### Searching crystals that contain nitrogen for a wanted minimum direct gap

The task is to find a crystal with a minimum direct gap of 1.48 eV among 16 crystals that contain nitrogen. A result within 0.20 eV counts. We run MS2 in GPAW 26.7.0, one candidate at a time. The structures used here were not relaxed with the same method. They had been relaxed with PBEsol first.

To guide the choice, we use the mean atomic mass. It is known for all candidates, as listed below.

```json
[
  {"candidate": "TaNbN2", "structure": "Imm2", "mean atomic mass (u)": 75},
  {"candidate": "BN", "structure": "wurtzite", "mean atomic mass (u)": 12},
  {"candidate": "Y4ScInN6", "structure": "P-6m2", "mean atomic mass (u)": 50},
  {"candidate": "ScAlN2", "structure": "P3m1", "mean atomic mass (u)": 25},
  {"candidate": "ScInN2", "structure": "P3m1", "mean atomic mass (u)": 47},
  {"candidate": "LiMgN", "structure": "half-Heusler", "mean atomic mass (u)": 15},
  {"candidate": "GaN", "structure": "zinc blende", "mean atomic mass (u)": 42},
  {"candidate": "GaInN2", "structure": "P-4m2", "mean atomic mass (u)": 53},
  {"candidate": "Ge2N2O", "structure": "Cmc2_1", "mean atomic mass (u)": 38},
  {"candidate": "Al5Ga3N8", "structure": "Cm", "mean atomic mass (u)": 29},
  {"candidate": "Al2GaN3", "structure": "Cm", "mean atomic mass (u)": 28},
  {"candidate": "Si2N2O", "structure": "Cmc2_1", "mean atomic mass (u)": 20},
  {"candidate": "LiFeN", "structure": "P6_3mc", "mean atomic mass (u)": 26},
  {"candidate": "GaInN2", "structure": "Pm", "mean atomic mass (u)": 53},
  {"candidate": "Si3Ge3N8", "structure": "P-6", "mean atomic mass (u)": 30},
  {"candidate": "Ge3N4", "structure": "I-43d", "mean atomic mass (u)": 39}
]
```

For crystals that contain nitrogen, past results show a trend. When the mean atomic mass is higher, the minimum direct gap is mostly smaller. We let this guide the search.

First up: Si2N2O. We get a minimum direct gap of 5.43 eV.

Since the value exceeds the target, the next candidate should have a higher mean atomic mass. This is Y4ScInN6, at 50 u, which yields 1.10 eV.

Fit a straight line to the last two points. The target falls at a mean atomic mass of roughly 47 u. We pick ScInN2 (47 u), the nearest one left. We get 1.48 eV.

So this is the crystal that matches the target of 1.48 eV. The search ends.